**Tuning the density of Tl3GeF7 (P4/mbm) through the biaxial strain in the (001) plane**

The task is to determine the biaxial strain in the (001) plane that brings the density of Tl3GeF7 (P4/mbm) to 7.150 g/cm³ ± 0.010 g/cm³, by calculations with PET-MAD-S 1.6 in UPET. The accessible settings are limited to -1.6, -0.8, 0, +0.8 and +1.6 %.

The search begins at +1.6 %, which gives 7.120 g/cm³. The value so far is too low. Since stretching a crystal usually lowers its density, the next setting is 0 %. It gives 7.235 g/cm³. With the target between the values at 0 % and +1.6 %, the search moves to +0.8 %, which gives 7.179 g/cm³. No available setting reaches the target of 7.150 g/cm³ within the tolerance. It lies between the results for the neighbouring settings +0.8 % and +1.6 %. The closer of these is +0.8 %, which gives 7.179 g/cm³. By linear interpolation, the target would be reached at about +1.19 %.